The share of Ge replaced by Si at which the mean nearest-neighbour distance of VMoGe4 (Cmme) equals 2.679 Å within 0.005 Å is sought. Calculations are carried out with BEEF-vdW in VASP. Runs are restricted to the settings 0, 25, 50, 87.5 and 100 %.

The initial setting is 25 %, for which the calculation gives 2.637 Å. As the value falls short of the target and the direction of change is not yet known, a further run at 87.5 % is carried out. It yields 2.583 Å. To reverse the last change, which led away from the target, the next run is placed at 0 %. The result is 2.676 Å. With this result inside the tolerance, the search is complete after three runs.